For Li2TiMoO6 (R3), we search for the biaxial strain in the (11-20) plane that brings the in-plane stress to -3.26 GPa. A result within 0.60 GPa counts as a match. The method is PBE, and the program is Quantum ESPRESSO 7.5. The runs are limited to -3, -1.5, +1.5 and +3 %.

We begin with a run at -3 %. It gives -7.13 GPa.
The result was too low, so the setting had to change. From physics, more stretching needs more tensile stress. This points to +1.5 %, which gave 2.80 GPa.
From the last two runs, a straight line puts the target near -1.2 %. We use -1.5 %, which is nearest. This gives -3.31 GPa.
That is close enough to the target of -3.26 GPa. The search stops here.